**Tuning the volume per atom of TiGa5Cu2 (I4/mmm) through the biaxial strain in the (001) plane**

The volume per atom of TiGa5Cu2 (I4/mmm) should come to 14.406 Å³, within 0.010 Å³. Runs with r2SCAN in VASP 6.6.1 search for the biaxial strain in the (001) plane that gives it. We can run at -1, -0.5, 0, +0.5 and +1 % only.

At 0 %, the first run gives 14.347 Å³. Because stretching a crystal usually gives it more volume, a value that is too low points to +1 % as the next setting. It gives 14.467 Å³. The linear estimate from the last two runs is about +0.49 %, so the next run is at +0.5 %, the nearest setting: 14.409 Å³. The target, 14.406 Å³, is reached within tolerance, so the search ends here after three runs.